Finding the biaxial strain in the (001) plane that gives Al2GaInO6 (Cm) a chosen density

For Al2GaInO6 (Cm), the density should reach 5.38 g/cm³, give or take 0.01 g/cm³. The setting varied is the biaxial strain in the (001) plane, and each run uses PET-MAD-S 1.6 in UPET 0.3.1. Runs are available only at the following settings: -1, -0.5, 0, +0.5 and +1 %.

A first run at -0.5 % yields 5.41 g/cm³. At this point the value is too high. We know that stretching a crystal usually lowers its density. Following that, the next choice is +0.5 %, and the result is 5.35 g/cm³.

A straight line through the last two runs reaches the target at about 0.00 %. The nearest available setting is 0 %, which gives 5.38 g/cm³. This result is close enough to the target of 5.38 g/cm³, and the search stops after three runs.